## Dependence of the mean nearest-neighbour distance of SrRuO3 (Pnma) on biaxial strain in the (001) plane

The question is at which biaxial strain in the (001) plane the mean nearest-neighbour distance of SrRuO3 (Pnma) reaches 2.099 Å, within 0.001 Å. Calculations with PBE in the unnamed plane-wave code answer it. Calculations are available only at -3, -2, -1 and 0 %, so the answer must be chosen from these settings.

The search begins at 0 % with a value of 2.107 Å. It is known that stretching a crystal usually moves its atoms apart. The present value is too high, so the search moves to -2 % and obtains 2.090 Å. A linear estimate places the target at about -0.9 %. At -1 %, the nearest available setting, the result is 2.099 Å. This meets the target of 2.099 Å within the tolerance, and no further runs are needed.